## CuAu (P4/mmm): solving for the pressure at a wanted mean nearest-neighbour distance

Calculations with PBE in VASP were used to find the pressure at which the mean nearest-neighbour distance of CuAu (P4/mmm) is 2.688 Å, within 0.002 Å. Only 0, 1.5, 3, 4.5 and 6 GPa can be run, and nothing in between.

First run, at 0 GPa: 2.725 Å.
The last value is too high, and pressure usually brings the atoms closer together. The next setting is therefore 3 GPa, with a result of 2.706 Å.
The last two runs, joined by a straight line, reach the target at roughly 5.8 GPa. At 6 GPa, the nearest possible setting, the result is 2.689 Å.
That is within the tolerance of the target, so the search stops here after three runs.

For reference, here are the runs in the sequence they were done.

| pressure (GPa) | mean nearest-neighbour distance (Å) |
|---|---|
| 0 | 2.725 |
| 3 | 2.706 |
| 6 | 2.689 |